Among 14 crystals of two elements, we look for a Sommerfeld coefficient of 1.0 mJ/(K²·mol of atoms), within 0.2 mJ/(K²·mol of atoms). The Sommerfeld coefficient of each candidate is calculated in turn, with PBEsol+DMFT in w2dynamics 1.1.5 on the bands of Quantum ESPRESSO 7.5. The structures used here had already been relaxed with another method, r2SCAN. The calculations assume a paramagnet at 600 K. Earlier calculations provide the quasiparticle mass enhancement for all candidates, listed here.

| candidate | structure | mass enhancement |
|---|---|---|
| V7Ir | I4/mmm | 1.3 |
| Nb4Cu3 | P6/mmm | 1.1 |
| Pd3Sn7 | Im-3m | 1.0 |
| Al2Ni | I4_1/amd | 1.1 |
| Ti3Ag5 | Amm2 | 1.9 |
| TaPd3 | P6_3/mmc | 1.0 |
| Pd2Mo | Immm | 1.2 |
| NbS | I4_1md | 1.1 |
| IrMo3 | Pm-3n | 1.1 |
| VS2 | rutile | 1.4 |
| VW | Cmmm | 1.2 |
| Ta4Nb | I4/m | 1.0 |
| Co2B | Pnma | 1.6 |
| Nb3Cu4 | I4/mmm | 1.2 |

Among crystals of two elements, a larger quasiparticle mass enhancement has mostly gone with a larger Sommerfeld coefficient in earlier results. This tells us where to look first.

For VS2, our first candidate, the calculation gives 3.1 mJ/(K²·mol of atoms). To bring the result down, we pick a crystal with a smaller quasiparticle mass enhancement, namely Pd2Mo at 1.2. The calculation gives 1.8 mJ/(K²·mol of atoms). Too high. We therefore choose Nb4Cu3, with a smaller quasiparticle mass enhancement of 1.1, and obtain 2.8 mJ/(K²·mol of atoms). Here the rule of thumb fails: Nb4Cu3 takes us further from the target. The quasiparticle mass enhancement alone does not decide the result, but we continue. Since we are above the target, we move to a smaller quasiparticle mass enhancement. The candidate is Pd3Sn7 (1.0), and it gives 1.2 mJ/(K²·mol of atoms). This crystal is the one we were looking for, since its result lies within the tolerance of the target.